Among 10 crystals of 5 elements, one with a formation energy of -0.97 eV/atom to within 0.09 eV/atom is sought. Candidates are calculated one after another, using PBEsol in VASP. Values of volume per atom for the candidates, as obtained in earlier calculations, are collected below.

```
candidate,volume per atom (Å³)
MgAlInTe2S2 (C2),28.257
KLiTaNbS6 (R3),20.728
ScGaSiGeO7 (P1),11.321
MgZn2Si2GeP6 (Cm),19.970
HfCdCuSnO6 (R3),12.044
Mg2ZnCd3Te2Se4 (Cm),28.392
Zn2Hg2TeSe2S (R3m),26.017
Ga4In2Sb3AsP2 (P1),26.289
MgZnGa2In2O8 (Pm),11.700
KLaScHfO6 (F-43m),13.615
```

Earlier results show that for crystals of 5 elements the formation energy is mostly higher when the volume per atom is larger. The choice of candidates follows this trend. The first candidate is Mg2ZnCd3Te2Se4, with a calculated formation energy of -0.71 eV/atom. As the result lies above the target, Ga4In2Sb3AsP2 is chosen next for its smaller volume per atom of 26.289 Å³. It yields -0.18 eV/atom. Contrary to expectation from the volume per atom, the result for Ga4In2Sb3AsP2 is further from the target. The search proceeds with the remaining candidates. Since the value exceeds the target, the search moves to a smaller volume per atom and takes KLiTaNbS6 (20.728 Å³). Its result is -0.96 eV/atom. The result agrees with the target of -0.97 eV/atom within the tolerance, and this crystal is therefore the one that was sought.